## Search over biaxial strain in the (001) plane for a set density in W4Te5Se3 (Pm)

We want the biaxial strain in the (001) plane that brings the density of W4Te5Se3 (Pm) to 8.663 g/cm³, give or take 0.009 g/cm³. Calculations with optB88-vdW, run in CP2K, are used to find it. Worth bearing in mind that runs are limited to 0, +0.5, +1 and +1.5 %.

At 0 % the calculation returns 8.781 g/cm³. Because stretching a crystal usually lowers its density, and the current value is too high, +1 % is the setting to try next. It gives 8.688 g/cm³.

On a straight line through the last two results, the target would lie at about +1.27 %. The nearest setting to hand is +1.5 %. It gives 8.643 g/cm³. Neither +1 % nor +1.5 % is close enough, although 8.663 g/cm³ lies between their results and no setting exists in between. The nearer of the two is +1.5 %, at 8.643 g/cm³. A linear estimate gives roughly +1.28 % for the target.